In this example, the question is at which biaxial strain in the (100) plane the volume per atom of Fe4Co3Pt (P4/mmm) reaches 12.32 Å³, within 0.01 Å³. To answer it, we run calculations with PBE in VASP 6.6.1. You cannot pick any value you like here. Runs are possible at -2, -1, 0, +1 and +2 %, and at no other settings.

Our first try is at 0 %, and it gives 12.19 Å³. So far the value is too low. Since stretching a crystal usually gives it more volume, the next setting should lie on the side this points to, so we try +1 %. It gives 12.25 Å³. Using a straight line through the two latest results, the estimate is about +2.2 %. The closest setting we can use is +2 %, and it yields 12.32 Å³. Since this lies within the tolerance, no further runs are needed.